Al2Os (I4/mmm): finding the biaxial strain in the (110) plane that gives a target in-plane stress

At which biaxial strain in the (110) plane does the in-plane stress of Al2Os (I4/mmm) come to 2.3 GPa, within 0.5 GPa? This is determined here by calculations with PBEsol, carried out in Quantum ESPRESSO. Runs can be performed at -1, -0.5, +0.5 and +1 %, and at no settings in between.

Starting from -0.5 %, the first result is -2.3 GPa. At this point the result is too low. It is known that more stretching needs more tensile stress. This points the search toward +1 %, where the value is 4.3 GPa.

A linear estimate from the last two results places the target near +0.55 %, so the next run is at +0.5 %, the closest available setting. It yields 2.2 GPa. That value is close enough to the target of 2.3 GPa, and no further runs are needed.